For Tl3AsSe3 (R3m), the question was which biaxial strain in the (10-10) plane would bring the density to 7.251 g/cm³, within 0.010 g/cm³. Runs with PET-MAD-S 1.6 in UPET were made to settle it. Calculations were limited to the settings -2, -1, 0, +1 and +2 %.

At 0 %, the first calculation gave 7.199 g/cm³.

At this stage the value was too low. It is known that stretching a crystal usually lowers its density. The search therefore continued with -1 %, and the result was 7.257 g/cm³.

This was within the tolerance of the target, and the search ended after two runs.